## W2Mo2TeSe7 (P3m1): finding the right biaxial strain in the (0001) plane for a target minimum direct gap

Task: tune the biaxial strain in the (0001) plane until W2Mo2TeSe7 (P3m1) has a minimum direct gap of 1.35 eV, within 0.02 eV. All runs are WC in PySCF. Before these calculations, all structures had been relaxed with PBE+D3(BJ). The available settings are limited to -4.5, -3, -1.5 and 0 %, and the answer must be sought among these.

First run at −4.5 %: 0.93 eV. Since the first run already used an extreme setting and its value was too low, the search can only move one way. −3 % is next and gives 1.08 eV.

The linear estimate says about −0.3 %. We ran the nearest available setting, 0 %, and got 1.34 eV. Close enough to 1.35 eV, so we're done.